The minimum direct gap of LiLaTi2O6 (I-42m) depends on the pressure. We look for the pressure that gives 3.609 eV, within 0.005 eV. For this we run HSE06 calculations in VASP 6.6.1. Structure relaxation was done separately, with PBE. The calculations can be done only at 0, 1.5, 3 and 4.5 GPa.

At 0 GPa, the first run gives 3.520 eV.

The first run sits at one end of the available settings. Its value is too low. Settings on one side remain to be tried. Next comes 1.5 GPa, with a result of 3.550 eV.

Draw a straight line through the last two results. It meets the target near 4.5 GPa. The closest setting we can use is 4.5 GPa, which gives 3.611 eV.

The tolerance is met. The search took three runs in total.